The ionisation energy of Si (diamond) should come to 4.79 eV, within 0.01 eV. Calculations in VASP with PBEsol show at which thickness of a hydrogen-capped film with (111) faces this happens. Runs are possible only at 9.5, 12.6, 15.8 and 18.9 Å.

Starting at 18.9 Å, the calculation returns 4.68 eV.

The first run sits at an end of the available range, and its value is too low. This leaves settings on one side only. The next run uses 15.8 Å and gives 4.70 eV.

The last step went the right way but not far enough, so the next run goes on to 12.6 Å. It gives 4.73 eV.

The change points the right way but falls short. We continue to 9.5 Å and get 4.79 eV.

The result is close enough to the target of 4.79 eV. The search stops here.